## A target maximum zone-centre phonon frequency without LO shift among crystals that contain chlorine

The task is to pick from 13 crystals that contain chlorine the one whose maximum zone-centre phonon frequency without LO shift is 232.1 cm⁻¹, to within 20.0 cm⁻¹. Each candidate in turn is calculated with PBEsol+D3, using SIESTA. Earlier calculations give the volume per atom of each candidate:

```
candidate   structure  volume per atom (Å³)
Rb4HCl3        P4/mmm                33.688
MgZnCl4          P2/m                20.780
NaClO3         P2_1/m                13.148
CsCl        rock salt                40.715
Ca2ZnCl2O2     I4/mmm                15.601
Rb3BrCl2        P-3m1                36.827
MgCdCl4          P2/m                22.685
AgCl        rock salt                19.759
AgBiPCl           R3m                22.417
MgZnCl4          C2/m                20.684
KCl         rock salt                30.515
LaTeCl         P4/nmm                27.327
Ca2AsCl          R-3m                24.994
```

A guide for crystals that contain chlorine: when the volume per atom is larger, the maximum zone-centre phonon frequency without LO shift is mostly lower. Earlier results show this.

Starting with KCl, we obtain 139.3 cm⁻¹.

The value is too low. Next comes LaTeCl, whose volume per atom is smaller, at 27.327 Å³. It gives 242.8 cm⁻¹.

The target was 232.1 cm⁻¹, and this crystal meets it. We stop after two runs.